We want the strain along [11-20] under uniaxial stress at which the Fermi velocity of TiMoSeS (P3m1) comes to 3.726 ×10⁵ m/s, give or take 0.005 ×10⁵ m/s. Calculations with PBEsol in FLEUR should tell us. We can run the calculations at -1.5, -0.75, 0, +0.75 and +1.5 % and at no other settings.

We start at +0.75 % and get 3.765 ×10⁵ m/s.

Since the result is too high and a single run gives no direction, we add a run at -0.75 %, which gives 3.819 ×10⁵ m/s.

A straight line through the last two runs reaches the target at about +1.83 %. The nearest available setting is +1.5 %, which gives 3.728 ×10⁵ m/s.

Done. At +1.5 % the result is 3.728 ×10⁵ m/s, close enough to 3.726 ×10⁵ m/s, and it took three runs.